For HfSe2 (CdI2 type), we look for the biaxial strain in the (0001) plane at which the mean nearest-neighbour distance comes to 2.668 Å, within 0.001 Å. Each run is a calculation with PET-OMat-S+D3(BJ) in UPET. Calculations are available only at the following settings: -0.5, 0, +0.5 and +1 %.

At +0.5 %, the first calculation gives 2.672 Å. The value so far is too high. Since stretching a crystal usually moves its atoms apart, the next setting should lie on the side this indicates, so we try 0 %. It gives 2.668 Å. That is close enough to 2.668 Å, and the search stops after two runs.